This section asks which pressure gives Y2SeO2 (I4/mmm) a band gap of 2.780 eV, within 0.020 eV, and answers it with r2SCAN calculations in VASP. The geometries come from an earlier relaxation with PBEsol. Calculations can be done at 0, 1.5, 3 and 6 GPa and at no other setting.

The first value, obtained at 6 GPa, is 2.830 eV. A value that is too high at the outermost setting leaves a single direction open. The search therefore continues with 1.5 GPa and obtains 2.715 eV. By a linear estimate from the last two runs, the target lies at about 4.0 GPa. The next run is at 3 GPa, the nearest available setting, and gives 2.753 eV. The results for the adjacent settings 3 GPa and 6 GPa enclose 2.780 eV, yet each lies outside the tolerance. The closest result belongs to 3 GPa and amounts to 2.753 eV. Joining the two results by a straight line gives an estimate of about 4.1 GPa for the target.